Task: set the biaxial strain in the (001) plane so that the in-plane stress of Sb4Se3S3 (P2_1/m) is 0.606 GPa, within 0.070 GPa. Method: PET-MAD-S 1.6+D3(BJ). Program: UPET. Only the settings -1, -0.5, +0.5 and +1 % can be computed.

The search starts at −0.5 %. The result is −0.332 GPa.

Result so far: too low. From physics, more stretching needs more tensile stress. The search therefore continues with +0.5 %, which gives 0.329 GPa.

The last two runs define a straight line. It meets the target near +0.92 %. The closest setting is +1 %, which gives 0.644 GPa.

The result is close enough to the target. No further run is needed.